The uniaxial stress of ZrNbRu2Si2 (Pm) is to be brought to −4.1 GPa, within 0.4 GPa, by choosing the strain along [100] under uniaxial stress. PBE calculations in VASP are used. The possible settings are -2, -1, +1 and +2 %. Values between them were not calculated.

The first run, at +2 %, gives 3.9 GPa. The result so far was too high. Since more stretching needs more tensile stress, the next run used +1 %. It gave 2.0 GPa.

A linear estimate from the last two runs puts the target near −2.2 %. The closest setting is −2 %, which gives −4.3 GPa. The result lies within the tolerance. No further runs were needed.